This search goes through 12 crystals of three elements until one reaches an effective hole mass of 0.6 mₑ within 0.1 mₑ. Calculations use r2SCAN in VASP, one candidate at a time. For each candidate, the minimum direct gap is already known from previous calculations:

```
candidate,minimum direct gap (eV)
In2Sn2O7 (Fd-3m),1.058
LiAlTe2 (R3m),0.759
K3NaH4 (Pmmm),3.467
ZnSnN2 (P2_1/c),0.477
Zr7As4O8 (P-1),0.772
CsLi2Sb (Heusler),1.546
In5As3P2 (C2),0.452
Zn4HgTe5 (R3m),0.863
Si4Ge5Sn (I-4),1.472
Pb2SbBr (P3m1),0.771
HfSnO4 (P-42_1m),3.352
CaMg2N2 (P-3m1),2.761
```

Previous results for crystals of three elements show minimum direct gap and effective hole mass rising together in most cases, with a larger minimum direct gap usually paired with a larger effective hole mass. This guides the selection. Starting with CsLi2Sb, we obtain an effective hole mass of 0.3 mₑ. The result is below the target. We move to a larger minimum direct gap and try CaMg2N2 (2.761 eV), which gives 0.6 mₑ. This crystal matches the target of 0.6 mₑ, and the search ends after two runs.